Searching crystals of space group R-3m for a given Debye temperature

The task is to find, among 12 crystals of space group R-3m, a crystal whose Debye temperature is 422.09 K within 10.00 K. I run PET-OMat-S in UPET for one candidate after another. The mean atomic mass of each candidate is already known and listed below.

```
candidate	mean atomic mass (u)
In2SeN	81
Ni4Pt	86
ScNbC2	40
Ni6Pt	78
Ni3Pb2	118
Ru4Mo3	99
Zr4HfN5	61
LuNbC2	73
Mg	24
Ti3Co4Pt	72
Li2Cr3SeO8	27
Hf2NiRuSi2	95
```

I choose the candidates using a trend from earlier results: among crystals of space group R-3m, the Debye temperature is mostly lower where the mean atomic mass is higher.

1. I start with ScNbC2. The calculation gives 769.10 K.
2. Too high. The next candidate should have a higher mean atomic mass, so I pick Ru4Mo3 (99 u), which gives 417.50 K.

So this crystal is the one I wanted, and I stop here.